Among 15 crystals of space group P-4m2 that contain sulfur, one with a heat capacity at 300 K of 22.25 J/(K·mol of atoms) is sought. The tolerance is 0.10 J/(K·mol of atoms). Candidates are calculated one after another with PBEsol in VASP.

For each candidate, the volume per atom is already known from previous calculations. The table collects these values.

| candidate | volume per atom (Å³) |
|---|---|
| ZnBeS2 | 16.60 |
| Cd2SeS | 26.47 |
| Hf2SiGeS2 | 16.48 |
| MgHgS2 | 23.91 |
| BeHgS2 | 19.12 |
| ZnHgS2 | 22.15 |
| Zn2TeS | 23.36 |
| Zn4Se3S | 21.59 |
| MgZnS2 | 20.84 |
| Cd3HgS4 | 24.98 |
| ZnCd3S4 | 23.31 |
| Cd2TeS | 29.31 |
| Cd4Se3S | 27.34 |
| ZnCd2HgS4 | 23.48 |
| Be2TeS | 17.92 |

Within crystals of space group P-4m2 that contain sulfur, the heat capacity at 300 K is mostly higher where the volume per atom is larger. This rule from earlier results directs the search.

A first calculation for Cd4Se3S yields a heat capacity at 300 K of 23.88 J/(K·mol of atoms).

The value is above the target. The next candidate should have a smaller volume per atom. Zn4Se3S has 21.59 Å³, and it gives 23.51 J/(K·mol of atoms).

The result is too high. So the search turns to a smaller volume per atom. The choice is Be2TeS, at 17.92 Å³. Its result is 19.80 J/(K·mol of atoms).

A linear estimate from the last two results gives a volume per atom of about 20.34 Å³. The closest remaining candidate is MgZnS2, with 20.84 Å³. Its result is 22.26 J/(K·mol of atoms).

The target of 22.25 J/(K·mol of atoms) is reached within the tolerance. This crystal is the answer, found after four runs.